**Minimum direct gap across crystals that contain selenium: looking for a match**

Question for this entry: which of the 9 crystals that contain selenium reaches a minimum direct gap of 2.3 eV (within 0.1 eV)? Each candidate gets its own PBEsol calculation in the unnamed plane-wave code. The formation energy for every candidate is known from previous runs. Here they are:

| candidate | structure | formation energy (eV/atom) |
|---|---|---|
| Mg5TeSe4 | I-4m2 | -1.126 |
| CaAlGaSe4 | I-4 | -1.039 |
| Pb2SeS | P3m1 | -0.420 |
| Al4HgAs4Se | R3m | -0.398 |
| Tl3AsSe3 | R3m | -0.262 |
| Na4SeSO8 | F222 | -1.644 |
| Zn4CdTe4Se | Imm2 | -0.439 |
| Mg3Cd3SeS5 | Pmm2 | -0.978 |
| TiZnCu2Se2S2 | Fmm2 | -0.661 |

From what I have seen before for crystals that contain selenium, the minimum direct gap tends to fall as the formation energy rises. I pick candidates on that basis.

Starting with Tl3AsSe3, I get a minimum direct gap of 0.3 eV. That is too low, so next is a crystal with a lower formation energy: CaAlGaSe4, at -1.039 eV/atom. It gives 2.3 eV. Close enough to 2.3 eV. This is the one.